# Dependence of the uniaxial stress of Li5PS4Cl2 (Amm2) on strain along [010] under uniaxial stress

Target: a uniaxial stress of 0.7 GPa ± 0.1 GPa for Li5PS4Cl2 (Amm2). Parameter varied: strain along [010] under uniaxial stress. Method: PET-MAD-S 1.6+D3(BJ), UPET 0.3.1. Only the settings -1.5, -0.75, +0.75 and +1.5 % are available for the calculations.

First setting: +0.75 %. Result: 0.4 GPa. The current result is too low. It is known that more stretching needs more tensile stress, so the search moves to +1.5 %, where the value is 0.7 GPa. With this result inside the tolerance, the search is concluded.